Among 9 crystals of four elements, the goal is a Debye temperature of 361.01 K, within 10.00 K. Candidates are calculated individually with SevenNet-0 using SevenNet. The table below lists the mean atomic mass of each candidate, which is known in advance.

| candidate | structure | mean atomic mass (u) |
|---|---|---|
| CdSn2Te2Se | P3m1 | 114.0 |
| In2Cd3GeO8 | Cm | 54.8 |
| MnFe2Ni2Pt3 | Cmmm | 108.7 |
| Sr2ScTaO6 | P4/mmm | 49.7 |
| Sr2ZrNbO6 | P4/mmm | 45.5 |
| Sc2GaInO6 | P-6m2 | 37.0 |
| TaNbB2O8 | Pmma | 35.3 |
| Ca2WTeO8 | I-4 | 43.3 |
| Ba3NbSn2O9 | P-3m1 | 59.1 |

Among crystals of four elements, the earlier results show a trend: a higher mean atomic mass mostly comes with a lower Debye temperature. This tells us where to look. For the first calculation I took Ca2WTeO8. The result is 278.02 K. This is too low. Going to a lower mean atomic mass leads to TaNbB2O8, at 35.3 u, which gives 736.48 K. Since the result is too high, I moved to a crystal with a higher mean atomic mass, namely Sc2GaInO6 (37.0 u), which gives 505.39 K. To sum up the three runs: the results and the search rule point to a mean atomic mass somewhere between 37.0 u and 43.3 u for the crystal we want. Looking through the candidates not yet tried, none has a mean atomic mass in that interval. The best result so far remains 278.02 K, for Ca2WTeO8.